Searching among crystals that contain bromine for a target linear thermal expansion coefficient at 300 K

We screen 10 crystals that contain bromine for a linear thermal expansion coefficient at 300 K of 50.0 ×10⁻⁶/K, allowing 1.0 ×10⁻⁶/K, with sequential PET-OMAD-S calculations in UPET.

Earlier calculations give the following values of shear modulus for the candidates.

<table>
<tr><th>candidate</th><th>structure</th><th>shear modulus (GPa)</th></tr>
<tr><td>LuBi2BrO4</td><td>P4/mmm</td><td>46.20</td></tr>
<tr><td>K2BrCl</td><td>P4/mmm</td><td>8.70</td></tr>
<tr><td>Rb2BrCl</td><td>P4/mmm</td><td>7.64</td></tr>
<tr><td>Na2BrCl</td><td>P4/mmm</td><td>13.57</td></tr>
<tr><td>Ag2BrCl</td><td>P4/mmm</td><td>8.94</td></tr>
<tr><td>InBr</td><td>Cmcm</td><td>8.11</td></tr>
<tr><td>Cu4I3Br</td><td>P-43m</td><td>15.36</td></tr>
<tr><td>Li3AgBr4</td><td>Pm-3m</td><td>14.73</td></tr>
<tr><td>K2PtBr4</td><td>P4/mmm</td><td>6.79</td></tr>
<tr><td>KBr</td><td>rock salt</td><td>7.84</td></tr>
</table>

The choice of candidates follows a trend seen in earlier results for crystals that contain bromine. In these, a higher shear modulus usually comes with a smaller linear thermal expansion coefficient at 300 K.

Our first calculation, for K2BrCl, gives 42.2 ×10⁻⁶/K. A lower shear modulus should raise the result, so we calculate K2PtBr4, with 6.79 GPa, and find 50.7 ×10⁻⁶/K. This makes it the crystal sought, and the search stops here.